### Finding a crystal with a chosen ionisation energy among films with (110) faces

Our search covers 9 films with (110) faces. The target is an ionisation energy of 3.53 eV with a tolerance of 0.10 eV. Each step is one calculation with PBE in SIESTA. A different method, PBEsol, was used to relax the structures first.

Earlier calculations provide a useful starting point. The table lists the band gap of every candidate.

| candidate | crystal structure | film | band gap (eV) |
|---|---|---|---|
| TiO2(110) | C2/m | 7.1 Å | 2.9 |
| Ti2SnBrN3(110) | P4/mmm | 4.3 Å | 0.4 |
| ScGa2N3(110) | – | 10 Å, Sc at the surface | 1.4 |
| Mg3ZnO4(110) | P4/mmm | 10.6 Å | 2.7 |
| LuNbO4(110) | I4_1/amd | 7.6 Å | 3.6 |
| CsKMnH6(110) | F-43m | 9.0 Å | 1.9 |
| Mg2ZnSnO4(110) | I4mm | 6.5 Å | 1.9 |
| BaTe(110) | rock salt | 19.7 Å | 1.7 |
| Cs2NiF6(110) | Fm-3m | 6.2 Å | 1.7 |

A trend from earlier results guides the choice. Among films with (110) faces, those whose band gap is larger mostly have an ionisation energy that is higher.

We start the search with Mg2ZnSnO4(110) and obtain 4.24 eV. We are above the target, so the next crystal should have a smaller band gap. ScGa2N3(110) fits, with 1.4 eV, and gives 2.74 eV. Too low. To bring the value up, we move to a larger band gap. The next candidate is BaTe(110) with 1.7 eV, and it gives 3.54 eV. This crystal meets the target of 3.53 eV. The search took three runs.